### Finding a crystal with a set mean nearest-neighbour distance among crystals of four elements

Among 15 crystals of four elements, one with a mean nearest-neighbour distance of 2.5102 Å is sought. The tolerance is 0.0300 Å. Candidates are calculated one after another with MS2 in GPAW 26.7.0. Each candidate appears below with its known mean atomic mass.

\begin{tabular}{lrr}
\hline
candidate & structure & mean atomic mass (u) \\
\hline
Sr2NiTeO6 & Immm & 45.8 \\
Al4SeCN2 & I-42m & 28.4 \\
Ni2Cu3AgSn2 & R3m & 81.7 \\
Al2InSb2As & P3m1 & 81.2 \\
LiHfAlPd & F-43m & 79.7 \\
AlGaAg2Te4 & I-4 & 102.9 \\
ScAlGaN3 & I4mm & 30.6 \\
MgCd2SeS2 & P3m1 & 65.4 \\
BeCdSeS & R3m & 58.1 \\
GaB3Sb2P2 & Cmm2 & 51.0 \\
AlGa2AsP2 & P3m1 & 50.5 \\
Zr3Al3NiCu2 & P-62m & 60.0 \\
Zr3Al3Cu2Pd & P-62m & 65.3 \\
YMgAuPb & F-43m & 129.3 \\
Al4Sb2AsP & I-42m & 57.2 \\
\hline
\end{tabular}

Among crystals of four elements, a higher mean atomic mass mostly goes with a larger mean nearest-neighbour distance. The search uses this to pick candidates.

A first calculation for Zr3Al3Cu2Pd yields a mean nearest-neighbour distance of 2.6077 Å. The target is lower than this. A lower mean atomic mass is needed. Al4Sb2AsP, with 57.2 u, yields 2.4811 Å. This is within the tolerance. This crystal is the one sought.